# Target maximum zone-centre phonon frequency without LO shift in crystals that contain germanium

We search 16 crystals that contain germanium for a maximum zone-centre phonon frequency without LO shift of 776 cm⁻¹, within 20 cm⁻¹. One candidate is calculated at a time, with r2SCAN in the unnamed plane-wave code.

Earlier calculations give the volume per atom of every candidate. The values are listed below.

| candidate | structure | volume per atom (Å³) |
|---|---|---|
| TiGe3O8 | Pmmm | 9.607 |
| Cu2HgGeS4 | I-42m | 19.891 |
| GeSn2C | P3m1 | 22.009 |
| CuGeAsTe | R3m | 24.547 |
| Si2GeC | P3m1 | 15.220 |
| SiGe4 | I-4m2 | 22.207 |
| Hg2GeSnAs4 | I-4 | 26.942 |
| MnRh2Ge | Heusler | 13.749 |
| Zn2SiGeSb4 | I-4 | 27.959 |
| Zr2TiGeO8 | I-4 | 10.616 |
| GeSn3O8 | C2/m | 11.351 |
| Ti3TaGe2 | I4mm | 16.139 |
| MgGeAsN | P3m1 | 17.948 |
| Ge3C5 | P-43m | 10.175 |
| Si2Ge3Pb | I-4m2 | 24.326 |
| SiGe | wurtzite | 21.300 |

The search relies on a rule for crystals that contain germanium. From earlier results, those with a larger volume per atom mostly show a lower maximum zone-centre phonon frequency without LO shift.

We start with SiGe4. It gives 404 cm⁻¹. The result is below the target. Next is MnRh2Ge, whose volume per atom is smaller, at 13.749 Å³. It gives 248 cm⁻¹. Against the rule of thumb, MnRh2Ge moved away from the target. Other factors than volume per atom matter too. We go on. To bring the value up, the next choice has a smaller volume per atom: TiGe3O8, at 9.607 Å³, giving 852 cm⁻¹. The last two results give a linear estimate: a volume per atom of about 10.128 Å³. Of the candidates left, Ge3C5 is closest, at 10.175 Å³. It gives 853 cm⁻¹. The result for Ge3C5 moved away from the target, against the rule of thumb. So volume per atom is not all that counts. The search goes on. To lower the result, we selected GeSn3O8, whose volume per atom of 11.351 Å³ was larger, and obtained 784 cm⁻¹. This crystal meets the target of 776 cm⁻¹. The search ends here.